Which of 10 crystals of space group P4/mmm has a volume per atom of 15.76 Å³, within 0.20 Å³? The volume per atom was calculated for one candidate at a time with mBEEF in VASP 6.6.1.

The known mean atomic masses of the candidates are as follows.

| candidate | mean atomic mass (u) |
|---|---|
| Al4Ni3Ru | 48 |
| AlRu3Mo2 | 87 |
| Al2SnPbO6 | 48 |
| LaYIn2O6 | 55 |
| LaLu2YO6 | 67 |
| NbCo2Ru | 78 |
| TaAu3 | 193 |
| TaCo2Ru | 100 |
| Ta3NbMo4 | 127 |
| Al3NiRh2 | 58 |

The selection is guided by earlier results for crystals of space group P4/mmm: in these, a higher mean atomic mass mostly goes with a larger volume per atom. For TaCo2Ru, the first candidate, the calculated volume per atom is 12.41 Å³. The value lies below the target. TaAu3, whose mean atomic mass is higher at 193 u, is therefore calculated next and gives 16.85 Å³. To lower the result, a candidate with a lower mean atomic mass is needed. Ta3NbMo4, at 127 u, gives 16.19 Å³. The search ends here without a match. Going by the results so far and the rule that guided the search, the wanted crystal should have a mean atomic mass between 100 u and 127 u, but none of the untried candidates falls in that range. The closest result was that of Ta3NbMo4, at 16.19 Å³.